Biaxial strain in the (001) plane and the density of Sb2S3 (Pnma): locating a target value

We want the density of Sb2S3 (Pnma) to be 4.192 g/cm³, within 0.010 g/cm³. The question is which biaxial strain in the (001) plane gives this. Calculations with rVV10 in the unnamed plane-wave code answer it. Only the following settings can be computed: 0, +1.5, +3 and +4.5 %.

The first setting is 0 %. The value there is 4.428 g/cm³. The value so far is too high. We know that stretching a crystal usually lowers its density. So the next setting is +3 %, on the side this points to. It gives 4.274 g/cm³. A linear estimate from the last two runs gives about +4.6 %. The nearest available setting is +4.5 %. There we get 4.198 g/cm³. The run at +4.5 % gives 4.198 g/cm³, within the tolerance. The answer is +4.5 %, found after three runs.